At what share of I replaced by Br does the density of CuI (zinc blende) reach 5.805 g/cm³, within 0.030 g/cm³? Calculations with PET-MAD-S 1.6 in UPET answer this. Runs are possible only at 0, 25, 50, 75 and 100 %.

Start at 75 %. This gives 5.435 g/cm³. The value is too low, and one point gives no direction. A second run at 25 % gives 5.695 g/cm³. A linear estimate from the last two points gives about 4 %. We run the closest available setting, 0 %, and get 5.824 g/cm³. That is within the tolerance, so no further run is needed. Total: three runs.